At which biaxial strain in the (001) plane does the strain normal to the plane of Ta3NbO10 (Cm) reach 0.5 %, within 0.1 %? We answer this with a series of HSE06 calculations in VASP 6.6.1. Runs were possible at -1.6, -0.8, +0.8 and +1.6 % and at no other settings, which limits the question to these points.

We begin at +0.8 %, which yields -0.5 %.

The value so far was too low. Because a crystal that is stretched in a plane usually gets thinner across it, the next run used -0.8 %, which gave 0.5 %.

That is close enough to the target of 0.5 %, and the search is complete after two runs.